### A target electron affinity among films that contain bismuth

Problem: which of 12 films that contain bismuth has an electron affinity of 3.782 eV, within 0.050 eV? The electron affinity is calculated with PBE in Quantum ESPRESSO, one candidate at a time.

Earlier calculations give the band gap for each candidate, as listed below.

```
candidate            crystal structure                     film  band gap (eV)
In2BiAs(110)                         –  10 Å, As at the surface          0.162
Sr2AgAuBi2(11-20)                P-6m2                    4.9 Å          0.578
Al2GaBiO6(0001)                      –   9 Å, Bi at the surface          3.333
AgBiS(010)                        Pnma                    4.4 Å          0.477
CuBiTeSe(010)                   Pmc2_1                    4.4 Å          0.788
CuBiSeO(100)                    P4/nmm                    7.9 Å          0.473
KBiS2(11-20)                      R-3m                    6.2 Å          0.906
LaBiS3(11-20)                     P3m1                    9.2 Å          1.958
Ga2BiSb(11-20)                     R3m                    8.9 Å          0.282
Al2Ga2BiSbP2(11-20)                  –   8 Å, Bi at the surface          1.069
GaBiO3(001)                       C2/m                    6.9 Å          2.245
Bi2TeO2(101)                    I4/mmm                    3.8 Å          0.922
```

Within films that contain bismuth, earlier results show that candidates with a larger band gap mostly have a smaller electron affinity. The next candidate is chosen accordingly.

Ga2BiSb(11-20) is calculated first and gives 3.985 eV. Too high, so a larger band gap is chosen: AgBiS(010), at 0.477 eV. Result: 4.567 eV. Contrary to the rule of thumb, AgBiS(010) lies further from the target. Hence the band gap does not decide alone, and the search goes on. To lower the result, Al2Ga2BiSbP2(11-20) is taken next, with a larger band gap of 1.069 eV. It gives 3.701 eV. Fitting a straight line to the last two results gives a band gap of roughly 1.014 eV. Of those left, Bi2TeO2(101) (0.922 eV) is nearest, and its value is 3.685 eV. The result for Bi2TeO2(101) moved away from the target, against the rule of thumb. The band gap is therefore not all that counts. The search continues. Since the value is below the target, we move to a smaller band gap and take CuBiTeSe(010), whose band gap is 0.788 eV. The result is 3.770 eV. This is the crystal that was looked for. The search took five runs.